Matching a required density of states near the Fermi level within a set of crystals of two elements

This record covers a search among 9 crystals of two elements for a density of states near the Fermi level of 1.164 states/eV per atom within 0.030 states/eV per atom. The density of states near the Fermi level of each candidate was calculated individually, using optB88-vdW in VASP. All calculations used structures previously relaxed at the r2SCAN+D3(BJ) level. The table below gives the known mean atomic mass for every candidate.

| candidate | mean atomic mass (u) |
|---|---|
| W2N3 (P6_3/mmc) | 81.94 |
| RuBr3 (P6_3/mcm) | 85.20 |
| TaSe2 (R-3m) | 112.96 |
| BiI (P6_3/mmc) | 167.94 |
| ZrTe2 (R-3m) | 115.47 |
| BiI (zinc blende) | 167.94 |
| NbTe2 (CdI2 type) | 116.04 |
| NbTe2 (C2/m) | 116.04 |
| BiI (rock salt) | 167.94 |

Previous results for crystals of two elements had shown that a higher mean atomic mass was mostly accompanied by a higher density of states near the Fermi level, and the next pick was based on this.

The first candidate was W2N3, with a density of states near the Fermi level of 0.399 states/eV per atom. To bring the value up, a higher mean atomic mass was needed. BiI (P6_3/mmc), at 167.94 u, was calculated and returned 1.143 states/eV per atom. The result met the target of 1.164 states/eV per atom within the tolerance, so this was the crystal being sought.